We want to know at what pressure the volume per atom of Pd (fcc) comes to 13.913 Å³, give or take 0.060 Å³. To find out, we run PET-MAD-S 1.6 in UPET. Calculations are limited to this set: 0, 5, 10, 15 and 20 GPa.

Our starting point is 0 GPa, with a result of 14.890 Å³. A value that is too high has to be corrected, and because pressure lowers the volume per atom, the correction means going to 5 GPa. That run gives 14.499 Å³. The direction was right but the step was too small. Going on to 10 GPa, we get 14.176 Å³. A linear estimate from the last two runs points to about 14.1 GPa. We take 15 GPa, the closest available setting, and get 13.901 Å³. That falls within the tolerance, so the search is finished.